Consider In2Ge2O7 (C2/m). Calculations with PBEsol in VASP 6.6.1 are used to find the strain along [010] under uniaxial stress at which its transverse strain equals 0.70 %, to within 0.07 %. In this exercise the calculations can be carried out only at the settings -2, -1, +1 and +2 %, so the answer must be chosen from among these values.

At -1 %, the starting point, the result is 0.34 %.

At this stage the value is too low. It is known that a crystal that is stretched in one direction usually shrinks across it, and so the setting -2 % should bring the value closer to the target. The run gives 0.67 %. That is close enough to 0.70 % to meet the tolerance, and the search is therefore finished.